## Finding a crystal with a given longitudinal speed of sound among crystals that contain carbon

The question was which of 10 crystals that contain carbon has a longitudinal speed of sound of 6.6 km/s, within 0.1 km/s. The longitudinal speed of sound was calculated with PET-OMAD-S in UPET, for one candidate at a time. The mean nearest-neighbour distance of each candidate is known from earlier calculations and is listed below.

\begin{tabular}{lrr}
\hline
candidate & structure & mean nearest-neighbour distance (Å) \\
\hline
ZrHf2C2N & I4mm & 2.28 \\
NaC8 & Fddd & 1.57 \\
TiTaWC3 & I4mm & 2.12 \\
Zr3TiC4 & Pm-3m & 2.29 \\
HfTaC2 & P-6m2 & 2.24 \\
HfTiNbC3 & I4mm & 2.17 \\
TiAlC2 & P4/mmm & 2.14 \\
HfSi7C8 & Pm & 1.90 \\
NbC & WC type & 2.26 \\
Mo3B2C & Amm2 & 1.88 \\
\hline
\end{tabular}

The candidates were chosen with the help of earlier results for crystals that contain carbon, in which a larger mean nearest-neighbour distance mostly goes together with a lower longitudinal speed of sound.

For HfTaC2, the first candidate, the longitudinal speed of sound came out as 5.8 km/s.

Too low, so the search moved to a smaller mean nearest-neighbour distance, choosing TiTaWC3 at 2.12 Å. It gave 6.5 km/s.

The target of 6.6 km/s is met within the tolerance, so this crystal is the one that was sought.